Finding the biaxial strain in the (001) plane that gives NbCoCu (Imma) the in-plane stress we want

For NbCoCu (Imma), we look for the biaxial strain in the (001) plane that brings the in-plane stress to −2.4 GPa, within 0.5 GPa. Each run uses PBEsol in the unnamed code. Here the calculations cover -1.6, -0.8, +0.8 and +1.6 % and no other settings.

Running first at +0.8 %, we get 2.4 GPa. Right now we are too high. Here the physics helps: more stretching needs more tensile stress. That points us to −0.8 %, which gives −2.6 GPa. That falls inside the tolerance around the target, and we are done after two runs. An interpolation between the runs gives about −0.736 % for exactly −2.4 GPa.